I am looking for a crystal among 13 sheets that contain bismuth whose energy above the bulk is 0.402 J/m², within 0.005 J/m². Each candidate is calculated in turn with SevenNet-l3i5+D3(BJ) in SevenNet 0.13.0.

For each candidate, the table below lists the layer spacing from earlier calculations.

| candidate | form | layer spacing (Å) |
|---|---|---|
| MnBi2Te4 | 2 layers | 13.537 |
| Bi2Sb2Te3Se3 | 2 layers | 9.771 |
| BiSbTe3 | 3 layers | 10.092 |
| BiSbTe2Se | 2 layers | 9.950 |
| BiSb5Te7Se2 | 2 layers | 9.961 |
| Bi2PICl2 | 2 layers | 10.844 |
| BiTeCl | 3 layers | 6.290 |
| Bi5SbTe9 | 2 layers | 10.135 |
| Bi2Se3 | 3 layers | 9.527 |
| Bi2Sb2Te5Se | 2 layers | 10.031 |
| BiSb3Te2Se4 | 2 layers | 9.559 |
| GaBiCS | 2 layers | 7.703 |
| Bi2Se2S | 2 layers | 9.390 |

Among sheets that contain bismuth, the layer spacing and the energy above the bulk have mostly risen together in earlier results: where the layer spacing is larger, the energy above the bulk is usually higher. The search uses this as a guide.

1. Starting with MnBi2Te4, the energy above the bulk is 0.456 J/m².
2. That is too high, so the next candidate should have a smaller layer spacing: Bi5SbTe9, with 10.135 Å. It gives 0.451 J/m².
3. Since the value is too high, a smaller layer spacing is needed. Bi2Se2S has 9.390 Å and gives 0.404 J/m².

This is the crystal that was looked for, so the search ends here.